### Biaxial strain in the (11-20) plane as a control parameter for the density of YGa2 (P6/mmm)

Calculations with PET-OMAD-S in UPET are used to locate the biaxial strain in the (11-20) plane at which YGa2 (P6/mmm) has a density of 6.40 g/cm³, within 0.01 g/cm³. Calculations are available only at -2.25, -1.5, -0.75 and 0 %.

The first run, at 0 %, gives 6.27 g/cm³. It is known that stretching a crystal usually lowers its density. Given a result that is too low, the search continued with -1.5 %, which gave 6.40 g/cm³. This lies within the tolerance, and the search ends after two runs.